Matching a required formation energy within a set of crystals of space group Pm

Calculations with LDA in SIESTA 5.4.2 are used to find, among 13 crystals of space group Pm, one whose formation energy equals −0.6408 eV/atom within 0.0300 eV/atom. One candidate is calculated at a time.

Each candidate's mean nearest-neighbour distance has already been calculated. The values are given in the table below.

| candidate | mean nearest-neighbour distance (Å) |
|---|---|
| ZnCd2HgS4 | 2.4110 |
| WTeSe | 2.5964 |
| CoIr3Si4 | 2.3430 |
| Pt4TeSe6S | 2.5061 |
| Mg2GaIn2Hg | 2.8772 |
| TiNi2PdSi4 | 2.3584 |
| NiPdPt2Ge4 | 2.4341 |
| CoNi2Cu3Sn2 | 2.5290 |
| Ta3Ru3P2 | 2.4251 |
| Hf3NiSi4 | 2.4527 |
| Ti3NbSi4 | 2.4594 |
| WMo3S8 | 2.3958 |
| HfTi3Si3Ge | 2.4998 |

Earlier results for crystals of space group Pm show that those with a larger mean nearest-neighbour distance mostly have a higher formation energy. This guides the choice of the next candidate.

1. For Mg2GaIn2Hg, the first crystal calculated, the formation energy is −0.1544 eV/atom.
2. The value is above the target. Next comes a crystal with a smaller mean nearest-neighbour distance: WTeSe, at 2.5964 Å. Its result is −0.2468 eV/atom.
3. To bring the result down, a crystal with a smaller mean nearest-neighbour distance is chosen, namely ZnCd2HgS4 at 2.4110 Å, and it yields −0.6454 eV/atom.

With this result the target of −0.6408 eV/atom is met within the tolerance, and this crystal is therefore the answer.